Target: a lattice parameter c of 5.507 Å for NiRuSi2 (P4/mmm), within 0.002 Å. Setting varied: pressure. Method: r2SCAN in VASP. Values are available at 0, 1.5, 3 and 6 GPa. Other settings have no entries.

Run 1 is at 0 GPa. The result is 5.519 Å. The current value is too high. The next setting is 1.5 GPa, because pressure usually shortens the lattice parameters. The result is 5.507 Å. That is within the tolerance. In total the search took two runs.